For Hf2Au (I4/mmm), the task is to tune the share of Hf replaced by Nb until the lattice parameter a is 3.251 Å, within 0.001 Å. Each setting is calculated with PBE in Quantum ESPRESSO 7.5. The available settings are 0, 5.56, 10 and 25 %, and any answer must come from this list.

The search begins at 10 %, with a result of 3.245 Å.

Too low, and with one run we do not know in which direction to change the setting. The second run, at 0 %, gives 3.250 Å.

That meets the target of 3.251 Å within the tolerance, which ends the search after two runs.